The task is to find, among 12 crystals of space group P-3m1, one with a density of 5.83 g/cm³ within 0.30 g/cm³. The density is calculated with PBEsol in VASP, candidate by candidate. For guidance, the table gives the mean atomic mass of every candidate, already known.

```
candidate,mean atomic mass (u)
ZrHfTaN3,82.1
LuY2Cd3,115.0
CsAu3Se2,147.0
LaScO3,46.4
Dy2CF2,75.0
LiTiSe2,53.2
SnPb2SeS2,112.7
ScGa2InO6,39.5
Cu2Ir,106.4
Al3Ag,47.2
Al2GaInSe6,71.2
HfTa2SiC2,98.7
```

In earlier results for crystals of space group P-3m1, the density is mostly higher where the mean atomic mass is higher. This is used to pick candidates.

We start with Cu2Ir. Its density comes out as 14.10 g/cm³.

The result is above the target, so the next candidate has a lower mean atomic mass. ScGa2InO6, at 39.5 u, gives 5.82 g/cm³.

The target of 5.83 g/cm³ is met, and the search ends with this crystal.